We searched 10 crystals that contain indium for one with a volume per atom of 12.0 Å³, within 0.7 Å³, computing the volume per atom of each candidate in turn with PBE in VASP. The table gives the known mean atomic mass of every candidate.

| candidate | structure | mean atomic mass (u) |
|---|---|---|
| Zr2ZnInPd | Cmmm | 93.81 |
| InCu2BiO4 | P2/m | 64.36 |
| In3SbP2 | Cc | 88.03 |
| GaInO3 | Cm | 46.51 |
| Li4InGe | P-6m2 | 35.87 |
| In2Ni21P6 | Fm-3m | 56.83 |
| In2PCl | R-3m | 74.02 |
| Al2In2Sb2AsP | Pm | 79.13 |
| GaInP2 | Pmc2_1 | 61.62 |
| Lu5Cr2Al2In2 | Pbam | 114.77 |

In earlier results for crystals that contain indium, the volume per atom was mostly larger where the mean atomic mass was higher. The search uses this as a guide.

The first candidate is InCu2BiO4, whose volume per atom comes out as 15.9 Å³. Since the result is too high, we chose GaInO3, whose mean atomic mass is lower at 46.51 u, and obtained 12.5 Å³. This is within the tolerance, so the crystal sought has been found after two runs.